**Selecting from films with (101) faces that contain oxygen by surface energy**

Among 12 films with (101) faces that contain oxygen, one with a surface energy of 0.32 J/m² is sought. The tolerance is 0.03 J/m². Candidates are calculated one after another with SevenNet-l3i5 in SevenNet 0.13.0. For each candidate, the mean nearest-neighbour distance is already known from previous calculations. The table collects these values.

```
candidate         crystal structure    film  mean nearest-neighbour distance (Å)
MgTaNbO6(101)               P-42_1m   8.4 Å                                1.922
HfTaO4(101)                  P4/mmm   8.6 Å                                2.078
TiO2(101)                  P4_2/mnm   5.0 Å                                1.809
Bi2SeO2(101)                 I4/mmm   3.7 Å                                2.319
SnO2(101)                    rutile  10.8 Å                                2.052
Nd2SbO2(101)                 I4/mmm   3.8 Å                                2.432
Ba3In2O6(101)                I4/mmm   8.2 Å                                2.273
HfO2(101)                  P4_2/nmc   8.8 Å                                2.052
La2TeO2(101)                 I4/mmm   7.9 Å                                2.500
CuO(101)                   P4_2/mmc  10.1 Å                                1.891
Ca3Cu2Cl2O4(101)             I4/mmm  11.5 Å                                2.232
Bi2TeO2(101)                 I4/mmm  11.4 Å                                2.456
```

Among films with (101) faces that contain oxygen, a larger mean nearest-neighbour distance mostly goes with a lower surface energy. The search uses this to pick candidates.

1. The first candidate is Ba3In2O6(101). Its surface energy comes out as 0.59 J/m².
2. This is above the target. The next crystal is Bi2TeO2(101), whose mean nearest-neighbour distance of 2.456 Å is larger. It gives 0.31 J/m².

The tolerance is met. The search ends after two runs.